### Finding a target band gap in crystals of space group R3c that contain oxygen

The task is to find, among 9 crystals of space group R3c that contain oxygen, a crystal with a band gap of 3.35 eV, give or take 0.07 eV. We compute the candidates one by one with PBEsol in SIESTA. Before the calculations, the structures were relaxed with PBE. Known values of the mean atomic mass for the candidates:

| candidate | mean atomic mass (u) |
|---|---|
| MgZrO3 | 33 |
| YScO3 | 36 |
| ScBiO3 | 60 |
| GaBiO3 | 65 |
| LuYO3 | 62 |
| RuBiO3 | 72 |
| MgSiO3 | 20 |
| ScAlO3 | 24 |
| HfZnO3 | 58 |

Earlier results for crystals of space group R3c that contain oxygen show that a higher mean atomic mass mostly goes with a smaller band gap. This guides the choice.

For GaBiO3, the first candidate, the band gap is 2.81 eV.

Below target. ScBiO3 has a lower mean atomic mass, 60 u, and gives 3.00 eV.

Since the result is too low, the next candidate has a lower mean atomic mass: HfZnO3, at 58 u, giving 3.45 eV.

No crystal was found. The wanted mean atomic mass should fall between 58 u and 60 u, going by the results and the rule behind the search. None of the remaining candidates falls there. HfZnO3 came closest, with 3.45 eV. The target was 3.35 eV.